Task: find the strain along [001] under uniaxial stress at which the minimum direct gap of BaTiO3 (P4mm) reaches 2.068 eV, within 0.010 eV. Calculations with LDA in SIESTA answer this. Geometries were taken from PBE relaxations done before these calculations. The available settings are -4.5, -3, -1.5 and 0 %, and nothing in between can be run.

A first calculation at -1.5 % returns 2.230 eV. That is too high. One run cannot show which way to go, so a second one follows at -4.5 %. It gives 2.067 eV. With 2.067 eV, the run at -4.5 % meets the target. This took two runs in all. For exactly 2.068 eV, interpolation between runs gives about -4.48 %.